Target: a volume per atom of 15.27 Å³ (tolerance 0.01 Å³) for Mn2AlSb (P2_1), adjusted through the strain along [001] under uniaxial stress. Method: MACE-MPA-0, MACE 0.3.16. Within this data set, the setting takes the values -1, 0, +1 and +2 % only.

The search starts at +2 %, with a result of 15.36 Å³. The value obtained so far is too high, and stretching a crystal usually gives it more volume. The search therefore moved to +1 %, where the result is 15.27 Å³. With this result inside the tolerance, the search is complete. It required two runs.